Calculations with PBEsol in VASP 6.6.1 were used to find the strain along [110] under uniaxial stress at which ZrNbO4 (P4/mmm) has a volume per atom of 10.61 Å³, within 0.01 Å³. Runs can be performed at 0, +1.2, +2.4 and +3.6 %, and at no other setting.

The starting point was 0 %, which gave 10.46 Å³. So far the result is too low. It is known that stretching a crystal usually gives it more volume. The search therefore moves to +1.2 %. There the value is 10.52 Å³. The last run approached the target but did not reach it. The next run, further along at +3.6 %, yielded 10.65 Å³. From the last two runs, a linear estimate puts the target at about +2.9 %. The run at the nearest setting, +2.4 %, yielded 10.59 Å³. No available setting meets the tolerance. The results for +2.4 % and +3.6 %, two adjacent settings, lie on either side of 10.61 Å³. The better of these is +2.4 %, giving 10.59 Å³. Interpolating linearly between them, the target would be reached at about +2.8 %.